# Adjusting share of Ag replaced by Na to obtain a given entropy at 298 K for AgCl (rock salt)

I want to find the share of Ag replaced by Na at which AgCl (rock salt) has an entropy at 298 K of 36 J/(K·mol of atoms), within 1 J/(K·mol of atoms). For this, I run PBEsol calculations in VASP. The protocol allows runs at 0, 25, 50 and 100 % and at no other settings.

The first run, at 0 %, gives 48 J/(K·mol of atoms). Because the starting setting was already at the edge of the range and its result was too high, the search can only move in one direction. I take 50 % and obtain 42 J/(K·mol of atoms). The linear estimate from the last two runs is about 100 %. The closest setting is 100 %. It gives 36 J/(K·mol of atoms). The result lies within the tolerance. I end the search after three runs.

The table below lists all runs described above, in the order in which I made them.

```
share replaced (%)  entropy at 298 K (J/(K·mol of atoms))
0                                                      48
50                                                     42
100                                                    36
```